For KHf2BiO6 (Pmm2), the pressure is sought at which the lattice parameter a comes to 4.016 Å within 0.004 Å. The runs use PBEsol in GPAW. Calculations are available only at the following settings: 0, 2.5, 5, 7.5 and 10 GPa.

The search begins at 0 GPa, with a result of 4.084 Å. Because pressure usually shortens the lattice parameters and the value so far is too high, 5 GPa is the setting to try next. It gives 4.037 Å. By a linear estimate, the target lies at about 7.2 GPa. The next run uses the nearest available setting, 7.5 GPa, and gives 4.016 Å. With this value inside the tolerance, the search is complete after three runs.

The runs described above are listed below in the order in which they were made.

```
pressure (GPa)  a (Å)
0               4.084
5               4.037
7.5             4.016
```